Task: among 11 crystals that contain phosphorus, find one whose minimum direct gap is 1.59 eV, within 0.03 eV. Candidates are computed one after another. We use PBEsol in GPAW 26.7.0. A separate relaxation with r2SCAN gave the crystal structures.

Below, each candidate appears with its known mean atomic mass.

| candidate | mean atomic mass (u) |
|---|---|
| Ga6As5P (Cm) | 68.66 |
| AlIn3P4 (Cm) | 61.92 |
| Al2GaInP4 (Pm) | 45.30 |
| AlInP2 (R3m) | 50.94 |
| NaSnP (P6_3mc) | 57.56 |
| Sc4Cu2AsPSe4 (C222) | 60.72 |
| GaInP2 (Pmn2_1) | 61.62 |
| SiGeP2O (P2_1) | 35.73 |
| GaBPN (Pmn2_1) | 31.38 |
| Sc2BeP2S (P-6m2) | 32.16 |
| AlIn3P4 (Pm) | 61.92 |

The choice rests on earlier results for crystals that contain phosphorus. There, a higher mean atomic mass mostly comes with a smaller minimum direct gap. AlInP2 is calculated first. Its minimum direct gap is 1.49 eV. This is too low. So a crystal with a lower mean atomic mass comes next. That is Al2GaInP4, with a mean atomic mass of 45.30 u. It gives 1.47 eV. This result of Al2GaInP4 runs against the guide. So the mean atomic mass is not the only thing that counts. We go on with the search. Being below the target, the result calls for a lower mean atomic mass. The next candidate, Sc2BeP2S at 32.16 u, gives 1.07 eV. Sc2BeP2S did not behave as expected. Its value moved away from the target. The mean atomic mass alone does not decide the result. We continue. With the result below the target, we continue with GaBPN, whose mean atomic mass is lower at 31.38 u. It gives 1.57 eV. This crystal fits. The search is complete after four runs.